Which strain along [001] under uniaxial stress gives CdO (rock salt) the wanted volume per atom

At what strain along [001] under uniaxial stress does the volume per atom of CdO (rock salt) reach 12.96 Å³, within 0.01 Å³? Calculations with PET-OMAD-S in UPET answer the question. Runs were possible at a fixed set of values, namely 0, +0.75, +1.5 and +2.25 %.

A first run at +1.5 % returns 13.03 Å³. A known effect guides the next step: stretching a crystal usually gives it more volume. The value so far is too high. So the search moves to 0 %. That run gives 12.96 Å³. It lies within the tolerance of the target. No further run is needed.